At which share of P replaced by As does the formation energy of Be2SiGeP4 (I-4) come to -0.3271 eV/atom, within 0.0080 eV/atom? Calculations with MACE-MPA-0+D3(BJ) in MACE answer the question. The data set contains runs at 0, 25, 50, 75 and 100 % only.

The first run, at 100 %, gives -0.1715 eV/atom.

A value that is too high at the outermost setting leaves only one direction open. The search therefore tries 75 % next and obtains -0.2119 eV/atom.

A straight line through the last two runs reaches the target at about 4 %. The nearest available setting is 0 %, which gives -0.3288 eV/atom.

The target, -0.3271 eV/atom, is reached within the tolerance, and the search stops.